The pressure required for the lattice parameter b of Sr4ZrTi3O12 (Pmmm) to reach 5.545 Å, within a tolerance of 0.003 Å, is located by a series of PBEsol runs in VASP. Calculations were restricted to 0, 2, 4 and 6 GPa.

The first run, at 0 GPa, gives 5.585 Å. The current value was too high. Given that pressure usually shortens the lattice parameters, a run at 4 GPa was carried out, and 5.545 Å was found. The target of 5.545 Å is thus met within the tolerance, and no further runs were required.